**Searching crystals of space group Pm-3m for a target maximum zone-centre phonon frequency without LO shift**

This page records a search among 14 crystals of space group Pm-3m for a maximum zone-centre phonon frequency without LO shift of 1188 cm⁻¹, with a tolerance of 20 cm⁻¹. Each candidate is calculated in turn with PET-OMat-S in UPET. Earlier calculations give the following volumes per atom for the candidates.

| candidate | volume per atom (Å³) |
|---|---|
| Mg4N | 17.2 |
| Sc3SnC | 18.7 |
| CdIr3N | 14.3 |
| Ca3BiP | 31.9 |
| GaCd3N | 20.2 |
| Ti3AlC | 14.6 |
| Sc3InC | 18.9 |
| Li3VTe4 | 26.7 |
| Na8SeS3 | 24.4 |
| YTi3N4 | 10.9 |
| Mg3SbH3 | 20.7 |
| Mg3ZnTe4 | 26.1 |
| Ti3InC | 15.3 |
| SrB6 | 10.5 |

Previous results for crystals of space group Pm-3m point to a trend: a larger volume per atom mostly comes with a lower maximum zone-centre phonon frequency without LO shift. The search follows this trend.

For Mg4N, the first candidate, the calculated maximum zone-centre phonon frequency without LO shift is 392 cm⁻¹. Since the value is too low, a crystal with a smaller volume per atom comes next. That is YTi3N4, at 10.9 Å³, and it yields 678 cm⁻¹. The result is too low. Choosing a smaller volume per atom, we take SrB6, whose volume per atom is 10.5 Å³, and get 1187 cm⁻¹. The result meets the target of 1188 cm⁻¹, so this is the crystal we wanted.